**Screening crystals of space group P-3m1 by effective hole mass**

Which of 13 crystals of space group P-3m1 has an effective hole mass of 1.2 mₑ, within 0.1 mₑ? The effective hole mass is calculated with rev-vdW-DF2 in Quantum ESPRESSO, one candidate at a time.

Here is the minimum direct gap for each candidate, taken from earlier calculations.

```
candidate,minimum direct gap (eV)
MgGa2H8,4.1
SnBi4Te7,0.3
Ge2Bi2Te5,0.6
Mg2Ga2Te2S3,1.7
GeSnS4,1.0
Ba2Bi2Se5,0.5
Ge3I4Br2,1.2
Sr2Bi2Se5,0.6
Ca2Bi2Se5,0.8
MgIn2H8,3.5
Y2Ge2Te5,0.9
WMoSe4,1.3
BSbN2,2.3
```

Among crystals of space group P-3m1, a larger minimum direct gap has mostly gone with a larger effective hole mass in earlier results. That is used here to pick candidates.

First up is Ca2Bi2Se5, which gives 0.4 mₑ. Since the value falls short, we turn to MgIn2H8, with a larger minimum direct gap of 3.5 eV. The result is 1.1 mₑ. This crystal meets the target, so the search is done.